Searching germanium vacancies in crystals that contain nitrogen for a wanted defect formation energy

Using PET-OMat-S in UPET, the defect formation energy was calculated for one candidate at a time, to find which of 12 germanium vacancies in crystals that contain nitrogen reaches 8.9 eV, within 0.2 eV. Previous calculations already provide the outward shift of the neighbours for all candidates. They are collected in the table.

```
candidate   crystal structure                                      defect  mean outward shift of neighbours (Å)
SiGe5N8                    Cc  Ge vacancy (site 5 of 5), cell of 27 atoms                                   0.0
Ge3N4                   Fd-3m  Ge vacancy (6-fold site), cell of 27 atoms                                   0.1
Si3Ge3N8                  P-6                Ge vacancy, cell of 27 atoms                                   0.1
SiGeN2O                    Cm                Ge vacancy, cell of 29 atoms                                   0.0
ZnGeN2                    R3m                Ge vacancy, cell of 27 atoms                                   0.3
HfSi3Ge2N8                 C2                Ge vacancy, cell of 27 atoms                                  -0.3
Ge5SnN8                    Pm  Ge vacancy (site 1 of 5), cell of 27 atoms                                   0.0
Hf3Ge3N8                 Imm2  Ge vacancy (5-fold site), cell of 27 atoms                                   0.6
Si2GeN4                    Pm  Ge vacancy (site 1 of 2), cell of 27 atoms                                   0.0
Ge2SiN4                    Cc  Ge vacancy (site 2 of 2), cell of 27 atoms                                   0.1
Ge4SN4O                    Cm  Ge vacancy (4-fold site), cell of 29 atoms                                   0.1
CdGeAsN                  P3m1                Ge vacancy, cell of 35 atoms                                   0.5
```

The choice is guided by earlier results for germanium vacancies in crystals that contain nitrogen. In these, crystals with a larger outward shift of the neighbours mostly have a lower defect formation energy. The search begins with the Ge vacancy in Ge3N4, which gives 6.9 eV. The value falls short, which points to a crystal with a smaller outward shift of the neighbours. Next is the Ge vacancy in SiGe5N8 (0.0 Å), giving 8.9 eV. That settles it. This crystal is the one looked for, after two runs in total.